The mean nearest-neighbour distance of Al4SbAsP2 (P-42m) is to reach 2.428 Å, within 0.001 Å, by choice of the strain along [110] under uniaxial stress. Runs use MACE-MPA-0 in MACE 0.3.16. No settings other than -3.6, -2.4, -1.2 and 0 % are available for runs.

First run at 0 %: 2.441 Å. So far the result is too high, and because stretching a crystal usually moves its atoms apart, the search moves to −1.2 %: 2.434 Å. Taking the last two runs as a straight line, the target falls at about −2.2 %. The closest setting available, −2.4 %, yields 2.428 Å. This meets the target within the tolerance. The search ends after three runs.

All runs described above are listed below in the order in which they were made.

```json
[
  {"strain (%)": 0, "mean nearest-neighbour distance (Å)": 2.441},
  {"strain (%)": -1.2, "mean nearest-neighbour distance (Å)": 2.434},
  {"strain (%)": -2.4, "mean nearest-neighbour distance (Å)": 2.428}
]
```